Density of states near the Fermi level among crystals of space group R3m that contain sulfur

We looked for a crystal among 8 crystals of space group R3m that contain sulfur whose density of states near the Fermi level is 0.260 states/eV per atom, with a tolerance of 0.020 states/eV per atom. Each candidate was calculated in turn with LDA (VWN) in FLEUR MaX-R8.1. The structures we used were relaxed beforehand with a different method, PBE+D3(BJ). The table below lists the mean atomic mass of each candidate, which we already know.

| candidate | mean atomic mass (u) |
|---|---|
| NbTeS | 84.19 |
| NbS2 | 52.34 |
| SnSeS | 76.58 |
| ReSeS | 99.08 |
| AuSbSeS | 107.44 |
| ReTeS | 115.29 |
| AuBiSeS | 129.25 |
| NbSeS | 67.98 |

Previous results for crystals of space group R3m that contain sulfur suggest that the mean atomic mass and the density of states near the Fermi level tend to move in opposite directions: a higher mean atomic mass mostly means a lower density of states near the Fermi level. We let this guide our choice.

First we calculated ReTeS: 0.744 states/eV per atom. This is higher than we want, so we went to AuBiSeS, whose mean atomic mass of 129.25 u is higher. We get 0.261 states/eV per atom. This matches 0.260 states/eV per atom within the tolerance, so the search is over.